Screening of crystals of three elements for minimum direct gap

Which of 16 crystals of three elements has a minimum direct gap of 1.06 eV, to within 0.10 eV? To answer this, the minimum direct gap is calculated for individual candidates in turn, using PW91 in VASP.

For each candidate, the formation energy is already known from previous calculations and is listed below.

\begin{tabular}{lrr}
\hline
candidate & structure & formation energy (eV/atom) \\
\hline
BaTiO3 & P4mm & -3.2077 \\
MgIn2O4 & spinel & -1.9641 \\
Al3In2Sb5 & R3m & -0.1559 \\
LaTaO4 & P-4m2 & -3.0110 \\
W2MoO9 & Cmmm & -2.1428 \\
LaAlO3 & P3m1 & -2.8696 \\
Si3Ge4Sn & P-4m2 & 0.0669 \\
HfPtGe & half-Heusler & -0.9838 \\
MgAl2O4 & spinel & -3.1026 \\
MgSc2O4 & spinel & -3.3877 \\
MoTe2O9 & Cmmm & -1.2079 \\
ScInO3 & P6\_3/mmc & -2.5834 \\
TiNiGe & half-Heusler & -0.6965 \\
ZrGeO4 & P-4m2 & -2.3700 \\
ZrTiO4 & P-4m2 & -3.2061 \\
MgGeN2 & R-3m & -0.3693 \\
\hline
\end{tabular}

Within crystals of three elements, earlier results show a smaller minimum direct gap for most of those with a higher formation energy. This serves as a guide in choosing among the candidates. For ZrTiO4, the first candidate, the calculated minimum direct gap is 2.35 eV. Since the result exceeds the target, the next candidate should have a higher formation energy. This is MgIn2O4 (-1.9641 eV/atom), which gives 1.86 eV. A straight line through the last two results puts the target at a formation energy of about 0.0637 eV/atom. Of the remaining candidates, Si3Ge4Sn comes nearest (0.0669 eV/atom), and it gives 0.35 eV. A linear estimate from the last two results places the target near a formation energy of -0.8881 eV/atom. The closest remaining candidate is HfPtGe, at -0.9838 eV/atom. Its result is 1.06 eV. The crystal sought has thus been found after four runs.